At which strain along [001] under uniaxial stress does the volume per atom of ZrTi3O8 (P2) come to 10.834 Å³, within 0.007 Å³? This was answered with r2SCAN calculations in the unnamed plane-wave code. Runs were possible only at -1.6, -0.8, 0, +0.8 and +1.6 %.

A first calculation at 0 % returned 10.770 Å³. The value so far was too low. Since stretching a crystal usually gives it more volume, the next run used +0.8 %, which gave 10.803 Å³. A straight line through the two latest runs gave about +1.55 % for the target, so the next run was at +1.6 %, the closest available. It gave 10.836 Å³. That met the target of 10.834 Å³ within the tolerance, which closed the search.